## The lattice parameter a of Si2Ge (C2/m) as a function of share of Ge replaced by Sn: work so far

The question for Si2Ge (C2/m) is at which share of Ge replaced by Sn its lattice parameter a reaches 4.09 Å, within 0.01 Å. We answer it with PET-OMat-S calculations in UPET 0.3.1. The calculations can be done at 0, 25, 50, 75 and 100 % and at no other settings.

Our first calculation was done at 25 %. It gives 3.98 Å. This is too low. A single run says nothing about which way the value moves, so we tried 75 % as well and got 4.09 Å. That result falls inside the tolerance, and the search ends after two runs.